The aim was to find which of 11 crystals that contain aluminium has a band gap of 3.43 eV to within 0.10 eV. Candidates were calculated one after another with CP2K 2026.2 at the LDA level. The atomic positions and cell parameters had been optimized with PBE before these calculations were performed.

Values of the mean atomic mass, available for all candidates beforehand, are collected below.

| candidate | structure | mean atomic mass (u) |
|---|---|---|
| Al5BN6 | R32 | 19 |
| Y3Ti3Al2C2 | P4mm | 49 |
| LaAlO3 | I4/mcm | 43 |
| AlCu | C2/m | 45 |
| Al3In | Pmmm | 49 |
| Al2GaBN4 | P3m1 | 24 |
| Al3InP4 | P3m1 | 40 |
| Al4As3P | Cm | 45 |
| AlCo | CsCl type | 43 |
| AlCo | P2_13 | 43 |
| YAl2BN4 | P3m1 | 26 |

Among crystals that contain aluminium, a higher mean atomic mass has been found in earlier results to go mostly with a smaller band gap, and the selection was guided accordingly.

Initially, Al3InP4 was calculated, and its band gap was found to be 1.38 eV.

As the value was too low, Al2GaBN4 was taken next because of its lower mean atomic mass of 24 u. A value of 3.46 eV was obtained.

With this value, the crystal sought was found, and no further candidates were examined.